The target is an effective hole mass of 2.97 mₑ for Zr2HfTiO8 (Cm), within 0.04 mₑ. I varied the pressure and calculated each setting with PBE in CP2K 2026.2. I can only run it at 0, 4, 8 and 12 GPa.

The first run, at 0 GPa, gives 3.58 mₑ. My first run sat at the very end of the available settings. Its value came out too high. So the search can only move in one direction. I ran 8 GPa next. The result is 2.96 mₑ. This one is within the tolerance. The search is finished. An interpolation between the runs places exactly 2.97 mₑ near 7.87 GPa.